Among 9 point defects in crystals that contain bismuth, a crystal with a change in volume per atom of −1.73 %, within 0.10 %, is sought. Each change in volume per atom comes from a PBE+D3(BJ) calculation in VASP 6.6.1, done one candidate after another.

Values of the distance to the site's neighbours from earlier calculations are collected below for all candidates.

```
candidate	crystal structure	defect	mean distance to neighbours (Å)
BiSbTe2S	R3m	Cl-doped, cell of 35 atoms	3.0817
Bi2Sb2Te3Se3	R3m	Pb-doped, cell of 30 atoms	3.0372
YBiTe3	R3m	16.7% I, +0.8% biaxial strain in the (0001) plane	3.6611
Bi4I3Br	Cm	Pb-doped, cell of 24 atoms	3.1952
BiSe	P-3m1	16.7% Sb	2.9182
InBi3Se3S3	Cm	P-doped, cell of 30 atoms	2.9346
Bi2Sb2Te3S3	R3m	Ge-doped, cell of 30 atoms	2.8302
BiSbSe2Br2	P2_1/m	As-doped, cell of 24 atoms	2.7272
Bi4Se3	R-3m	Pb-doped, cell of 28 atoms	3.0491
```

The choice is guided by earlier results for point defects in crystals that contain bismuth: those with a larger distance to the site's neighbours mostly have a larger change in volume per atom.

YBiTe3 with 16.7% I is the first candidate. Its change in volume per atom is 4.77 %. Ge-doped Bi2Sb2Te3S3 follows, as its distance to the site's neighbours of 2.8302 Å is smaller and the last result was too high. The result is −1.72 %. With the target of −1.73 % met within the tolerance, this crystal is the one that was looked for.